# In search of the right biaxial strain in the (001) plane: the minimum direct gap of TiCoSb (half-Heusler)

Calculations with r2SCAN, performed in GPAW 26.7.0, are used to locate the biaxial strain in the (001) plane at which TiCoSb (half-Heusler) has a minimum direct gap of 1.908 eV, within 0.004 eV. Within this study, a crystal can be computed at -0.75, 0, +0.75 and +1.5 % only.

At 0 %, the starting point, the calculation returns 1.948 eV.

The result is too high. To learn which way the value moves, a second calculation is made at +1.5 %, which returns 1.865 eV.

A straight line through the last two runs reaches the target at about +0.72 %. The nearest available setting is +0.75 %, which gives 1.907 eV.

The value is acceptably close to 1.908 eV, and no further runs are required.

The table below lists every run described above, in the order in which the runs were carried out.

```
strain (%),minimum direct gap (eV)
0,1.948
1.5,1.865
0.75,1.907
```